### Finding the share of As replaced by P that gives AlAs (zinc blende) a chosen density

At what share of As replaced by P does AlAs (zinc blende) reach a density of 2.4 g/cm³, to within 0.1 g/cm³? Calculations with PBEsol in VASP 6.6.1 answer this. The runs are restricted to 0, 16.7, 66.7, 83.3 and 100 %. No other settings can be used.

We start at 16.7 %, which gives 3.5 g/cm³.

That is too high, and a single run does not show which way to go, so a second run is made at 0 %. It gives 3.7 g/cm³.

Wrong direction, then: the next run is on the other side, at 66.7 %, and gives 2.8 g/cm³.

Drawing a straight line through the last two results puts the target at roughly 96 %. We therefore run at 100 %, the closest setting available, and get 2.4 g/cm³.

That is close enough to the target of 2.4 g/cm³, and the search stops after four runs.